Which biaxial strain in the (10-10) plane gives Li9P2N (R-3m) a maximum zone-centre phonon frequency without LO shift of 754.1 cm⁻¹, within 6.0 cm⁻¹? Calculations with PBEsol in VASP 6.6.1 will tell us. Before guessing, remember that the setting can only be -3, -1.5, 0, +1.5 and +3 %, because those are the runs we are able to do.

Starting with 0 %, the result is 668.7 cm⁻¹. This falls short of the target. One result alone doesn't tell us which way to go, so a second run at −1.5 % follows and gives 707.6 cm⁻¹. A linear estimate from the last two runs points to about −3.3 %. Taking the nearest available setting, −3 %, we get 750.2 cm⁻¹. Here the result is inside the tolerance, and the search is done after three runs.